At what biaxial strain in the (0001) plane does the mean nearest-neighbour distance of RuMo (WC type) equal 2.6843 Å to within 0.0002 Å? This is determined by PET-MAD-S 1.6 calculations in UPET. Only the settings -0.8, 0, +0.8 and +1.6 % can be computed.

At 0 % the calculation yields 2.6886 Å. Too high. With one point the direction is undetermined, so the next run is at -0.8 %: 2.6937 Å. Assuming a straight line through the last two results, the target lies near +0.67 %. The run is made at the closest available setting, +0.8 %, and gives 2.6848 Å. Since the value approached the target without reaching it, the setting is moved further, to +1.6 %, giving 2.6842 Å. The result lies within the tolerance, so the search ends here.